Finding the thickness of a film with (001) faces that gives TiO2 (I4_1/amd) a set electron affinity

Which thickness of a film with (001) faces gives TiO2 (I4_1/amd) an electron affinity of 4.681 eV, within 0.006 eV? Each run is an r2SCAN calculation in the unnamed plane-wave code. Only the settings 7.2, 9.6, 11.9 and 14.3 Å are open for runs.

At 7.2 Å the calculation gives 4.562 eV. With the first run at one end of the range and its value too low, there is only one direction left to search. 11.9 Å comes next and yields 4.664 eV. Not far enough yet. 14.3 Å, further on, yields 4.681 eV. This is within the tolerance, so the search ends.